Which of the crystals that contain carbon reaches a given density

This part of the data set asks which of 10 crystals that contain carbon has a density of 7.4 g/cm³, within 0.2 g/cm³. The density is calculated for one candidate at a time with PET-OMAD-S in UPET. The following table shows the mean atomic mass of all candidates, known in advance.

```
candidate   structure  mean atomic mass (u)
Ti2AlC           R-3m                  33.7
Si5Ge2SnC4       P3m1                  37.7
NbAl2Si5C4       P3m1                  27.9
TaWC2            P3m1                  97.2
SrZrB4C4         P4/m                  27.0
TiRuMo2CN        Imm2                  61.1
Zr2SnC       P6_3/mmc                  78.3
Lu2MgC2         P-3m1                  79.7
VC          rock salt                  31.5
Nb4SiC3      P6_3/mmc                  54.5
```

Within crystals that contain carbon, previous results show a link between the two properties: a higher mean atomic mass mostly means a higher density. The next candidate is chosen with this in mind.

The first candidate is VC, and its density comes out as 6.0 g/cm³. Too low, so the next choice is Si5Ge2SnC4, whose mean atomic mass is higher (37.7 u). The result is 4.4 g/cm³. With Si5Ge2SnC4, the result went the wrong way. This shows that the mean atomic mass is not the only factor, and the search continues from here. To bring the result up, the search picks a crystal with a higher mean atomic mass: TiRuMo2CN (61.1 u). It gives 8.6 g/cm³. A linear estimate from the last two results places the target near a mean atomic mass of 54.4 u. The closest remaining candidate is Nb4SiC3, at 54.5 u. It gives 7.3 g/cm³. This is the crystal that was looked for, found after four runs.